### Finding the share of Pb replaced by Ge at which Pb4Te2SeS (Pmm2) reaches a target density

The task is to find the share of Pb replaced by Ge at which Pb4Te2SeS (Pmm2) has a density of 6.5 g/cm³, to within 0.1 g/cm³. Each run uses SevenNet-l3i5 in SevenNet. Runs can only be done at 0, 25, 50, 75 and 100 %. Nothing in between is available.

The search begins at 100 %, with a result of 5.2 g/cm³. Run 1 was at an end of the available range. The value was too low. The search continues on the one remaining side. Setting 75 % gives 6.0 g/cm³.

A straight line through the two latest runs crosses the target at about 59 %. The run at 50 %, nearest to this, gives 6.6 g/cm³. This meets the tolerance, which ends the search after three runs.